Searching crystals with the rock-salt structure for a target maximum atomic spin moment

The question is which of 8 crystals with the rock-salt structure reaches a maximum atomic spin moment of 2.65 μB, within 0.08 μB. I compute the candidates one by one with PBE in SIESTA 5.4.2. For each candidate, the density of states near the Fermi level is available from earlier calculations:

| candidate | DOS within 0.2 eV of the Fermi level (states/eV per atom) |
|---|---|
| MnS | 0.450 |
| MnSe | 0.339 |
| NiO | 0.469 |
| CoO | 1.913 |
| FeO | 0.666 |
| CrTe | 0.408 |
| MnO | 0.363 |
| CrN | 1.010 |

Earlier results for crystals with the rock-salt structure show that those with a higher density of states near the Fermi level mostly have a smaller maximum atomic spin moment. I used this to choose among the candidates. My first calculation is for CrTe and gives 4.11 μB. Since the value is above the target, I choose CrN, whose density of states near the Fermi level is higher at 1.010 states/eV per atom. Its result is 2.60 μB. This crystal meets the target of 2.65 μB, which ends the search.